## Searching crystals that contain nickel for a target density

Target: a density of 8.350 g/cm³, within 0.300 g/cm³, among 9 crystals that contain nickel. Candidates were calculated one by one with MACE-MPA-0 in MACE. The table lists the known mean atomic mass of every candidate.

```
candidate          mean atomic mass (u)
Ni7PtSi8 (Cm)                        52
NiS (rock salt)                      45
NiCuPt (P3m1)                       106
Fe2CoNi4Pd (C2/m)                    64
FeNiPt2 (Pmmm)                      126
GdMg2Ni9 (R-3m)                      61
CoNiIrSi6 (I4mm)                     53
Ni6Si2B (P-62m)                      47
MgNiO2 (Fd-3m)                       29
```

Among earlier results for crystals that contain nickel, those with a higher mean atomic mass mostly have a higher density, which guides the choice here.

1. Starting with FeNiPt2, we obtain 15.248 g/cm³.
2. Above the target, hence a lower mean atomic mass: GdMg2Ni9, with 61 u, gives 7.589 g/cm³.
3. A linear estimate from the last two points suggests a mean atomic mass near 67 u. The closest remaining candidate is Fe2CoNi4Pd, at 64 u, giving 8.938 g/cm³.

The closest result was 8.938 g/cm³, obtained for Fe2CoNi4Pd. That is not close enough, as the results and the guiding rule indicate a mean atomic mass between 61 u and 64 u, and no candidate left untried lies in that range. The search therefore closes without a result.